This part of the work searches over biaxial strain in the (001) plane for ZnCd2Hg3Te3S3 (Cm) until its mean nearest-neighbour distance matches 2.499 Å to within 0.001 Å, using LDA calculations in CP2K 2026.2. Only -1, -0.5, 0, +0.5 and +1 % are open to us as settings for the runs.

First up is the run at 0 %, which gives 2.504 Å. So far the result is too high. Since stretching a crystal usually moves its atoms apart, we moved to -1 % next, and that gave 2.496 Å.

Following a straight line through the last two runs, the target should be near -0.62 %. At -0.5 %, the nearest setting available, we get 2.500 Å. That result falls inside the tolerance, which completes the search.

For reference, the full set of runs follows in the order they were carried out.

```
strain (%)  mean nearest-neighbour distance (Å)
0                                         2.504
-1                                        2.496
-0.5                                      2.500
```